CdSn2Pb3Te6 (Cmmm): adjusting share of Te replaced by Se to obtain a required mean nearest-neighbour distance

The mean nearest-neighbour distance of CdSn2Pb3Te6 (Cmmm) is to be brought to 2.9573 Å, within 0.0100 Å, by adjusting the share of Te replaced by Se. All runs use PBEsol in VASP 6.6.1. Only the settings 0, 33.3, 50, 83.3 and 100 % are accessible to the calculations.

At 100 %, the initial calculation yields 2.9051 Å. An extreme setting was used for the first run, and the resulting value fell short of the target. The remaining settings all lie on one side of it. Of these, 83.3 % came next and gave 2.9332 Å. Moving further in the same direction, the next run is made at 33.3 %, with the result 3.0530 Å. Between 33.3 % and 83.3 % the target must be crossed, and 50 % is therefore taken next. It returns 2.9592 Å. With this result inside the tolerance, the search stops. By interpolation, a value of precisely 2.9573 Å corresponds to roughly 52.4 %.